# Search over biaxial strain in its plane for a target ionisation energy in WMoS4 (single layer)

Using PBE in CP2K, we searched for the biaxial strain in its plane that brings the ionisation energy of WMoS4 (single layer) to 5.66 eV, with a tolerance of 0.01 eV. The set of settings we were able to run comprises -0.5, 0, +0.5 and +1 % and nothing else.

A first run at +1 % yielded 5.62 eV.
After the first run, made at an extreme of the range, came out too low, the direction of the search was fixed, and the following run at +0.5 % produced 5.66 eV.
This lies within the tolerance, so the search ended here after two runs.